Question: which of 10 crystals of four elements has a volume per atom of 12.005 Å³, within 0.600 Å³? The volume per atom is calculated with LDA in SIESTA 5.4.2, one candidate at a time.

The mean atomic mass of each candidate is already known:

| candidate | structure | mean atomic mass (u) |
|---|---|---|
| Sr2TiNbO6 | P4/mmm | 41 |
| TiSnSe2S2 | P3m1 | 65 |
| SrHfTi2O6 | P4/mmm | 46 |
| AuBiNCl | R3m | 114 |
| In2W2GeP | Amm2 | 117 |
| AlCuW2O8 | P2 | 49 |
| AlGe2SbTe5 | P3m1 | 104 |
| Ta2NbWO6 | Cm | 73 |
| GeBi2Sb2Se7 | P-3m1 | 107 |
| Nb2SbAsO8 | P1 | 43 |

Among crystals of four elements, those whose mean atomic mass is higher have mostly shown a larger volume per atom in earlier results. The search uses this as a guide. First up is AlGe2SbTe5, at 27.382 Å³. This is too high. The next candidate should have a lower mean atomic mass. Sr2TiNbO6, at 41 u, gives 12.154 Å³. This is the crystal that was wanted, and the search ends.